Target for ScInN2 (P3m1): minimum optical phonon frequency of 129 cm⁻¹, tolerance 1 cm⁻¹. The setting varied is biaxial strain in the (0001) plane. Calculations use PBE in VASP. We can compute at 0, +1.2, +2.4 and +3.6 %, and at no setting in between.

The starting run, at 0 %, yields 119 cm⁻¹. Too low on the first run, which already used an extreme setting. The search can only continue on the opposite side. +1.2 % gives 124 cm⁻¹. A straight line through the last two runs reaches the target near +2.4 %. Nearest available setting +2.4 % gives 129 cm⁻¹. The target is met within tolerance after three runs. No further runs.